At what biaxial strain in the (0001) plane does the band gap of AlN (wurtzite) come to 3.86 eV, give or take 0.04 eV? This search answers the question with PBEsol calculations run in VASP 6.6.1. Runs are available at 0, +1.2, +2.4 and +3.6 % and at no other settings.

The search opens with a run at 0 %, which gives 4.11 eV. With the first run at a limit of the range and its value too high, the remaining choices all lie on one side. The run at +2.4 % yields 3.62 eV. Drawing a straight line through the last two points puts the target near +1.2 %. We run the closest available setting, +1.2 %, and obtain 3.87 eV. That is within the tolerance, and the search stops here, after three runs in total.